Question: which of 13 crystals that contain oxygen has a volume per atom of 15.09 Å³, within 0.90 Å³? We calculate the volume per atom with PBE in the unnamed code, one candidate at a time. Known beforehand, the mean atomic mass of the candidates:

```
candidate         mean atomic mass (u)
Si3O2 (P-4m2)                    23.25
CaLi2O2 (P-3m1)                  17.19
La4O (I4/mmm)                   114.33
Hf3Ta2O (P6/mmm)                152.23
Zn2O (R-3m)                      48.92
Rh2O (P6_3/mmc)                  73.94
HfIn4SiO6 (P1)                   63.49
AlO2 (P4_2/nnm)                  19.66
Sn2TeO (P6/mmm)                  95.25
Bi6O (P6/mmm)                   181.41
ScSi2O3 (P-62m)                  24.85
Zn4SeO3 (P6/mmm)                 48.56
MgZn2O3 (I-4m2)                  33.84
```

Among crystals that contain oxygen, a higher mean atomic mass has mostly gone with a larger volume per atom in earlier results, so the search uses that. We start with AlO2, which gives 11.06 Å³. The result is below the target, so we move to a higher mean atomic mass. Zn4SeO3 has 48.56 u and gives 18.25 Å³. On a straight line through the last two points, the target needs a mean atomic mass of roughly 35.86 u. Nearest among those left: MgZn2O3, at 33.84 u. It gives 12.27 Å³. So this is where the search stops. Going by the results so far and the rule we used to pick candidates, the crystal we want should have a mean atomic mass between 33.84 u and 48.56 u. None of the untried candidates falls in that range. The closest we got was MgZn2O3's, at 12.27 Å³.